## Matching a required maximum zone-centre phonon frequency without LO shift within a set of crystals with the antifluorite structure

The task was to find which of 11 crystals with the antifluorite structure has a maximum zone-centre phonon frequency without LO shift of 199 cm⁻¹, within 8 cm⁻¹. The maximum zone-centre phonon frequency without LO shift was calculated for one candidate at a time with PET-OMAD-S in UPET. The table below gives the known mean atomic mass for every candidate.

| candidate | mean atomic mass (u) |
|---|---|
| Al2Pd | 53 |
| Ru2P | 78 |
| In2Au | 142 |
| Ag2Sn | 111 |
| In2Ag | 113 |
| Na2Se | 42 |
| Na2Te | 58 |
| Pd2Si | 80 |
| Mg2Si | 26 |
| Cd2Si | 84 |
| Rb2Se | 83 |

Previous results for crystals with the antifluorite structure had shown that a higher mean atomic mass was mostly accompanied by a lower maximum zone-centre phonon frequency without LO shift, and the next pick was based on this. The first candidate was In2Au, with a maximum zone-centre phonon frequency without LO shift of 116 cm⁻¹. Too low. The next candidate, Ag2Sn, had a lower mean atomic mass (111 u) and gave 150 cm⁻¹. The last two results, joined by a straight line, indicated a mean atomic mass of roughly 66 u. The next candidate was Na2Te (58 u), giving 153 cm⁻¹. To bring the value up, a lower mean atomic mass was needed. Na2Se, at 42 u, was calculated and returned 173 cm⁻¹. Since the value fell short of the target, Mg2Si was chosen for its lower mean atomic mass of 26 u. The result was 279 cm⁻¹. The search ended without a match. Based on the results so far and the rule that guided the search, the wanted crystal was expected to have a mean atomic mass between 26 u and 42 u, but none of the untried candidates fell in that range. The closest result was that of Na2Se, at 173 cm⁻¹.